Formation energy across crystals that contain tungsten: a search for a target value

We search among 13 crystals that contain tungsten for one with a formation energy of −0.532 eV/atom within 0.100 eV/atom, computing one candidate at a time with PBEsol in VASP 6.6.1. We take the mean nearest-neighbour distance of each candidate from earlier calculations and collect it in the table below.

```
candidate        mean nearest-neighbour distance (Å)
Ti2WMoC4 (C2/m)                                2.147
Nb3WO8 (Immm)                                  1.998
W2GeSnO8 (Cmm2)                                1.930
W2SiGeO8 (C2/m)                                1.841
W2Si3Ge (P4mm)                                 2.597
WMo (P2/m)                                     2.718
TaCu6W (P4/mmm)                                2.576
FeNi2W7 (Amm2)                                 2.584
CuWPb2S6 (I4/m)                                2.458
WMoGe (P3m1)                                   2.681
ZrW3N4 (C2/m)                                  2.115
WMo3 (R-3m)                                    2.714
Ta4W3 (R3m)                                    2.750
```

The choice follows a trend seen in earlier results for crystals that contain tungsten. Those with a larger mean nearest-neighbour distance mostly also have a higher formation energy.

The first candidate is WMo, and its formation energy comes out as −0.001 eV/atom. Since the result is too high, we go to a smaller mean nearest-neighbour distance: TaCu6W, at 2.576 Å, gives 0.331 eV/atom. For TaCu6W the value moves the wrong way. The mean nearest-neighbour distance guides the search only in part, and we continue. To lower the result, we pick Ti2WMoC4, whose mean nearest-neighbour distance is smaller at 2.147 Å. The calculation gives −0.526 eV/atom. This crystal is the one the search looks for, and the search ends after three runs.